## Protocol: finding a chosen Young's modulus within a set of crystals that contain indium

Out of 8 crystals that contain indium we seek one whose Young's modulus is 150 GPa to within 4 GPa, computing the Young's modulus for one candidate at a time with MACE-MPA-0 in MACE 0.3.16.

Before the search starts, the volume per atom of the candidates is already available from earlier calculations. The values are collected here.

\begin{tabular}{lrr}
\hline
candidate & structure & volume per atom (Å³) \\
\hline
InAuO2 & R-3m & 15.57 \\
Y2GaInO6 & P-6m2 & 13.73 \\
InCuO2 & R-3m & 14.40 \\
CrInH2O4 & Pm & 9.25 \\
Ga2In3AsN4 & R3m & 16.53 \\
Mg2InAgS4 & I-42m & 24.24 \\
Mg2AlInO5 & P6\_3/mmc & 11.72 \\
GaIn3As3N & Pmm2 & 24.11 \\
\hline
\end{tabular}

A guide for the search comes from earlier results for crystals that contain indium. Within this group, a larger volume per atom mostly goes with a lower Young's modulus.

GaIn3As3N is calculated first, and its Young's modulus is 60 GPa. Since the value is too low, the next crystal should have a smaller volume per atom. The choice is InCuO2, at 14.40 Å³, and it yields 88 GPa. The result lies below the target, which points to a smaller volume per atom. The next candidate is Mg2AlInO5, with 11.72 Å³, and it gives 148 GPa. That is within the tolerance, so this is the crystal the search was meant to find.